The aim is the biaxial strain in the (001) plane that brings the band gap of Ni2P2O7 (P2_1/c) to 3.484 eV within 0.006 eV. The calculations use PBE+U in SIESTA. The geometries entering these calculations had been relaxed with PBEsol. Calculations are available only at -2, -1, 0, +1 and +2 %.

At 0 %, the first calculation yields 3.462 eV. The value is too low. One run cannot indicate the direction, so we add a second run at -1 %, which gives 3.488 eV. This result lies within the tolerance, which ends the search after two runs. By interpolating between the runs, we estimate that exactly 3.484 eV corresponds to about -0.85 %.